## Progress on a search of crystals that contain oxygen by density

Which of the 14 crystals that contain oxygen reaches a density of 6.0 g/cm³, within 0.1 g/cm³? We answer this by calculating candidates one at a time with PBE in VASP 6.6.1. The following table lists the mean atomic mass of each candidate, known before the search.

| candidate | structure | mean atomic mass (u) |
|---|---|---|
| GaPO4 | Pmc2_1 | 27.45 |
| VSnO4 | Pnc2 | 38.94 |
| LaMgTlMoO6 | F-43m | 55.95 |
| ZnGa4CdO8 | F-43m | 41.76 |
| KLaWO4 | I4mm | 60.83 |
| Ca2Bi2O5 | P2_1/c | 64.23 |
| KSc2TaO6 | P4mm | 40.60 |
| K2CdSe2O6 | R-3m | 40.41 |
| HfCoO3 | R-3 | 57.08 |
| SiGe3O8 | C2/m | 31.16 |
| TiIrO4 | Pmmm | 50.68 |
| Sb3O7F | Cmmm | 45.12 |
| Al2GaInO6 | R32 | 33.45 |
| Mg3ZnO4 | P4/mmm | 25.29 |

Within crystals that contain oxygen, earlier results link a higher mean atomic mass to a higher density in most cases. This relation shapes the choice of candidates.

1. We started with VSnO4, which gives 5.8 g/cm³.
2. The target lies higher, so we went to a crystal with a higher mean atomic mass: K2CdSe2O6, at 40.41 u, which gives 3.9 g/cm³.
3. For K2CdSe2O6 the value went the wrong way, which shows that the mean atomic mass alone does not decide the outcome. Since the value is too low, we picked KLaWO4, which has a higher mean atomic mass of 60.83 u. The result is 7.1 g/cm³.
4. The last two results define a straight line that reaches the target at a mean atomic mass of about 53.81 u. Among those left, LaMgTlMoO6 is closest (55.95 u), and its result is 7.2 g/cm³.
5. This is a step away from the target. LaMgTlMoO6 does not follow the rule of thumb, so the mean atomic mass cannot be the whole story. Since the value is too high, we picked Sb3O7F, which has a lower mean atomic mass of 45.12 u. The result is 6.0 g/cm³.

That matches the target of 6.0 g/cm³ within the tolerance, and the search ends after five runs.